Minimum direct gap across crystals that contain barium: finding a match to the target

The search covers 11 crystals that contain barium, looking for a minimum direct gap of 2.343 eV within 0.100 eV, and each candidate is calculated individually with HSE06@PBE in GPAW. Before these calculations, all structures had been relaxed with PBEsol. The mean atomic mass, known beforehand for all candidates, is given in the table below.

| candidate | mean atomic mass (u) |
|---|---|
| Ba2YTaO6 (P4/mmm) | 64.05 |
| Ba2SrF6 (P-3m1) | 52.92 |
| Ba2CdHgS4 (Pmn2_1) | 89.49 |
| BaPS3 (P2_1/c) | 52.90 |
| Ba2TaAlO6 (Fm-3m) | 57.86 |
| Ba2SbPO6 (Fm-3m) | 52.34 |
| BaHgO2 (R-3m) | 92.48 |
| BaI2 (P-62m) | 130.38 |
| BaGa2As2 (P2_1/c) | 85.32 |
| Ba3SrTaNbO9 (P3m1) | 61.16 |
| BaZr2PbO6 (Cm) | 62.30 |

Since earlier results for crystals that contain barium show that a higher mean atomic mass mostly comes with a smaller minimum direct gap, that relation is used to decide which candidate to try. For the first candidate, Ba3SrTaNbO9, the calculated minimum direct gap is 5.112 eV. The result is too high, so a crystal whose mean atomic mass is higher comes next. That is Ba2CdHgS4 (89.49 u), which gives 2.396 eV. Ba2CdHgS4 meets the target with 2.396 eV, after two runs.